## Matching a required elastic constant C13 within crystals of space group R3m that contain oxygen

This memo covers a search through 10 crystals of space group R3m that contain oxygen for an elastic constant C13 of 128.6 GPa, with a tolerance of 5.0 GPa. I run PBEsol calculations in VASP on one candidate at a time.

For each candidate, the formation energy is known from earlier calculations:

| candidate | formation energy (eV/atom) |
|---|---|
| KNbO3 | -2.6461 |
| LuAlO3 | -3.3071 |
| CsNO3 | -1.1359 |
| VGa3O7 | -2.0752 |
| InAsO3 | -1.4230 |
| Rb2IBrO6 | -0.9321 |
| K2IBrO6 | -0.9210 |
| GaAsO3 | -1.5370 |
| HfTiPb2O6 | -2.5298 |
| ScInO3 | -2.5787 |

Earlier results for crystals of space group R3m that contain oxygen show that those with a higher formation energy mostly have a lower elastic constant C13. This relation guides the choice among the candidates. I began with Rb2IBrO6. Its elastic constant C13 comes out as 12.8 GPa. Since the result is below the target, I picked a crystal with a lower formation energy: KNbO3, at -2.6461 eV/atom. It gives 73.4 GPa. That is too low, so the next candidate should have a lower formation energy. I chose LuAlO3, whose formation energy is -3.3071 eV/atom. It gives 154.7 GPa. Search status: ended without a candidate. The guiding rule, applied to the results so far, places the wanted formation energy between -3.3071 eV/atom and -2.6461 eV/atom. None of the candidates I have not yet tried lies in that window. For reference, the closest value I obtained was 154.7 GPa, for LuAlO3.